# Tuning the density of Hf2SiC (R-3m) by pressure

The aim is to find the pressure that brings the density of Hf2SiC (R-3m) to 11.10 g/cm³, to within 0.03 g/cm³. Calculations use MACE-MPA-0 in MACE. We can run at 0, 2, 4 and 8 GPa only.

First, at 0 GPa: 10.58 g/cm³. So far the result is too low. Given that pressure raises the density, 2 GPa is the natural next step, and it gives 10.72 g/cm³. A straight line through the last two runs reaches the target at about 7.4 GPa. The nearest available setting is 8 GPa, which gives 11.09 g/cm³. The target of 11.10 g/cm³ is thus met within the tolerance after three runs.